**Determining the pressure that yields a target volume per atom in Cs2AgBiIBr5 (I4mm)**

The question considered here is which pressure brings the volume per atom of Cs2AgBiIBr5 (I4mm) to 32.47 Å³, to within 0.30 Å³. It is answered by calculations in Quantum ESPRESSO 7.5 with PBEsol. Runs were possible at 0, 2, 4 and 6 GPa only, and the discussion below is confined to these settings.

The search begins at 0 GPa, where the result is 36.26 Å³. At 2 GPa, the calculation gives 34.00 Å³. This setting was selected because the preceding value was too high and because pressure lowers the volume per atom. The straight line defined by the last two results crosses the target at roughly 3.4 GPa. The run at 4 GPa, the nearest setting, gives 32.37 Å³. This meets the target: at 4 GPa, the value is 32.37 Å³, after three runs in total.

The runs described above are collected in the table below, in the order in which they were carried out.

```
pressure (GPa),volume per atom (Å³)
0,36.26
2,34.00
4,32.37
```